This search covers 11 crystals that contain calcium. The target is a band gap of 0.5 eV, within 0.1 eV, calculated with r2SCAN+rVV10 in the unnamed plane-wave code for one candidate at a time.

Earlier calculations give the formation energy of each candidate, listed below.

| candidate | structure | formation energy (eV/atom) |
|---|---|---|
| CaHfAl2O6 | P4/mmm | −3.26 |
| CaF2 | fluorite | −4.29 |
| Ca3CdO4 | P4/mmm | −2.80 |
| SrCaCu2P2 | P-3m1 | −0.98 |
| Ca3ZnO4 | P4/mmm | −2.80 |
| CaH2 | fluorite | −0.66 |
| CaMgCo4O8 | Amm2 | −1.81 |
| Ca3HgO4 | P4/mmm | −2.56 |
| Ca2TiSnO6 | Fm-3m | −2.92 |
| Ba2CaTi3O9 | P-3m1 | −3.47 |
| CaPb3I8 | P-3m1 | −1.29 |

Among crystals that contain calcium, a higher formation energy has in earlier results mostly gone with a smaller band gap. The search makes use of this.

The calculation for Ca3CdO4, the first candidate, gives a band gap of 2.4 eV. The value lies above the target. The next candidate has a higher formation energy: CaPb3I8, at −1.29 eV/atom, which gives 3.0 eV. The result for CaPb3I8 does not follow the rule of thumb and lies further from the target. Factors other than the formation energy must matter, so the search is continued. As the value is above the target, CaH2 is tried next, having a higher formation energy (−0.66 eV/atom). It yields 0.5 eV. This crystal is the one sought, and the search ends here.